Search over shear strain between [1-100] and [0001] for a chosen mean nearest-neighbour distance of CrSe (NiAs type)

For CrSe (NiAs type), the shear strain between [1-100] and [0001] is varied until the mean nearest-neighbour distance reaches 2.623 Å within 0.003 Å. All runs use CHGNet 0.3.0 in the chgnet package. Only the settings 0, +1.8, +3.6 and +5.4 % are supported for runs.

The search starts at 0 %, where the result is 2.681 Å. With the first run at an end of the range and its value too high, only one direction is left to explore. The workflow continues with +3.6 %: 2.644 Å. A straight line through the last two runs reaches the target at about +5.6 %. The nearest available setting is +5.4 %, which gives 2.625 Å. This value is close enough to the target, and the search stops here.

Each run mentioned so far is listed below, ordered by the time it was made.

| strain (%) | mean nearest-neighbour distance (Å) |
|---|---|
| 0 | 2.681 |
| 3.6 | 2.644 |
| 5.4 | 2.625 |